### Search for a density of states near the Fermi level target among crystals that contain vanadium

Among 13 crystals that contain vanadium, a crystal is sought whose density of states near the Fermi level is 0.717 states/eV per atom ± 0.030 states/eV per atom. Candidates are calculated one by one with PBEsol in the unnamed plane-wave code. For each candidate, the mean nearest-neighbour distance is available from earlier calculations. The values are these:

| candidate | mean nearest-neighbour distance (Å) |
|---|---|
| TaV2Ge6 (C222) | 2.58 |
| HfV2N3 (P-3m1) | 2.09 |
| Ta2VCN2 (P3m1) | 2.16 |
| VWCN (P3m1) | 2.12 |
| V2FeMo (Heusler) | 2.54 |
| ZrV2C3 (I4/mmm) | 2.05 |
| VMoC (P3m1) | 2.04 |
| V7Pt (Im-3m) | 2.57 |
| ErV (WC type) | 2.98 |
| ZrV2C (Cmcm) | 2.26 |
| V7Cu (Im-3m) | 2.55 |
| V7Ru (I4/mmm) | 2.53 |
| V2SeS (P-6m2) | 2.39 |

Among crystals that contain vanadium, a larger mean nearest-neighbour distance has in earlier results mostly gone with a higher density of states near the Fermi level. The choice of candidates follows this rule.

Calculation begins with VMoC, which gives 0.473 states/eV per atom. Too low. Next: HfV2N3, with a larger mean nearest-neighbour distance (2.09 Å). Result: 0.701 states/eV per atom. The tolerance is met, and this crystal is the one looked for. The search took two runs.